### Matching a required longitudinal speed of sound within a set of crystals of three elements

Among 14 crystals of three elements, a crystal with a longitudinal speed of sound of 3.158 km/s (tolerance 0.100 km/s) was sought. Each candidate was calculated in turn with PET-OMat-S in UPET. The mean nearest-neighbour distance of each candidate was already known from earlier calculations and is listed below.

```
candidate,mean nearest-neighbour distance (Å)
NbAlC2 (P4/mmm),2.200
Fe2Te3Se (Pm),2.484
Ni2PdPt (P4mm),2.532
In4NiCu (I422),2.758
CoNiB (Aem2),2.120
CdSnSb2 (I-42d),2.864
Zn2HgS3 (I-4m2),2.403
PdIrSi2 (Pmc2_1),2.426
Al4SeS3 (Pm),2.337
AlIn2N3 (P3m1),2.035
Li3SbSe3 (R-3),2.612
Pd2SiGe (P4mm),2.526
MnCdSe2 (Cm),2.581
Ta3NbW4 (Pmmm),2.786
```

The choice was guided by earlier results for crystals of three elements, among which a larger mean nearest-neighbour distance mostly went with a lower longitudinal speed of sound. The first candidate was Al4SeS3, with a longitudinal speed of sound of 4.777 km/s. To bring the value down, a larger mean nearest-neighbour distance was needed. MnCdSe2, at 2.581 Å, was calculated and returned 3.588 km/s. By linear estimate, the target corresponded to a mean nearest-neighbour distance of about 2.669 Å. Li3SbSe3 was the closest remaining match at 2.612 Å and gave 3.488 km/s. Since the value exceeded the target, In4NiCu was chosen for its larger mean nearest-neighbour distance of 2.758 Å. The result was 3.291 km/s. A straight-line estimate through the two latest results pointed to a mean nearest-neighbour distance near 2.857 Å. Among the candidates left, CdSnSb2 (2.864 Å) was closest. Its result was 3.161 km/s. This crystal fulfilled the target, 3.158 km/s, and the search ended after five runs.